### Locating the share of Al replaced by Hg at which AlCu (C2/m) attains a given lattice parameter b

We sought the share of Al replaced by Hg at which the lattice parameter b of AlCu (C2/m) reaches 4.092 Å to within 0.004 Å, using r2SCAN calculations in the unnamed plane-wave code. Runs are available at 0, 5, 10 and 20 % and at no other settings.

The search started at 20 %, where the value obtained was 4.149 Å.

An extreme setting was used for the first run, and its value exceeded the target. The remaining candidates therefore all lay to one side of it. Moving to 10 % gave 4.127 Å.

The change was in the correct direction but insufficient, and we therefore proceeded to 0 %, which yielded 4.062 Å.

From a linear estimate through the last two runs, the target should be reached at roughly 4.6 %. At 5 %, the closest accessible setting, the value was 4.092 Å.

The result is within the tolerance, and no further runs were needed. In total the search took four runs.

All of the runs discussed so far are collected in the following table, in the sequence in which they were performed.

| share replaced (%) | b (Å) |
|---|---|
| 20 | 4.149 |
| 10 | 4.127 |
| 0 | 4.062 |
| 5 | 4.092 |